### Locating a crystal with a specified volume per atom among crystals of space group Pmm2

Among 10 crystals of space group Pmm2, a crystal with a volume per atom of 19.771 Å³, within 0.400 Å³, was sought. Candidates were calculated one after another with CHGNet 0.3.0+D3(BJ) in the chgnet package. For all candidates, the mean atomic mass had already been established. It is listed below.

<table>
<tr><th>candidate</th><th>mean atomic mass (u)</th></tr>
<tr><td>W3MoS8</td><td>75.33</td></tr>
<tr><td>Zr11VO24</td><td>39.96</td></tr>
<tr><td>W3MoSe8</td><td>106.60</td></tr>
<tr><td>TaNbO5</td><td>50.55</td></tr>
<tr><td>Ba2TiSnO6</td><td>53.72</td></tr>
<tr><td>WMo3Se8</td><td>91.95</td></tr>
<tr><td>TaNb3N4</td><td>64.46</td></tr>
<tr><td>AlB3N4</td><td>14.43</td></tr>
<tr><td>Al4SbAsP2</td><td>45.82</td></tr>
<tr><td>WMo3S8</td><td>60.68</td></tr>
</table>

The choice was guided by earlier results for crystals of space group Pmm2, in which a higher mean atomic mass mostly went with a larger volume per atom. Starting with TaNbO5, the volume per atom was found to be 14.173 Å³. The value fell short of the target, and W3MoS8, whose mean atomic mass of 75.33 u was higher, was calculated next. It gave 17.679 Å³. A straight line through the last two results placed the target at a mean atomic mass of about 90.12 u. Of the remaining candidates, WMo3Se8 came nearest, with 91.95 u, and gave 19.830 Å³. This crystal therefore matched the target of 19.771 Å³, and the search was complete after three runs.